We want to find, among 13 crystals of space group P3m1, one with a heat capacity at 300 K of 23.20 J/(K·mol of atoms), give or take 0.08 J/(K·mol of atoms). Candidates are calculated one after another with PET-OMAD-S in UPET 0.3.1.

The following table lists the candidates together with their mean atomic mass, known beforehand.

| candidate | mean atomic mass (u) |
|---|---|
| In3AsP2 | 80.22 |
| Al4Sb3As | 68.52 |
| MgCd2Te2Se | 97.22 |
| MgCd2S3 | 57.55 |
| Mg2TeS | 52.07 |
| Al2GaSb3 | 81.49 |
| MgHgS2 | 72.25 |
| MgCdS2 | 50.21 |
| Si2Ge | 42.93 |
| AlNiCu | 49.74 |
| ScGaInN3 | 45.25 |
| Al2BSb3 | 71.68 |
| Ga2BAs3 | 62.50 |

For crystals of space group P3m1, previous results suggest that the heat capacity at 300 K is usually higher when the mean atomic mass is higher. This steers the search.

For Mg2TeS, the first candidate, the calculated heat capacity at 300 K is 22.97 J/(K·mol of atoms).

Since the value is too low, a crystal with a higher mean atomic mass comes next. That is Ga2BAs3, at 62.50 u, and it yields 22.11 J/(K·mol of atoms).

For Ga2BAs3, the result moves away from the target, which the rule of thumb did not lead us to expect. Other factors besides the mean atomic mass must play a part, so the search goes on. Since the value is too low, a crystal with a higher mean atomic mass comes next. That is Al2GaSb3, at 81.49 u, and it yields 23.16 J/(K·mol of atoms).

That makes this the crystal we were after, and the search is complete.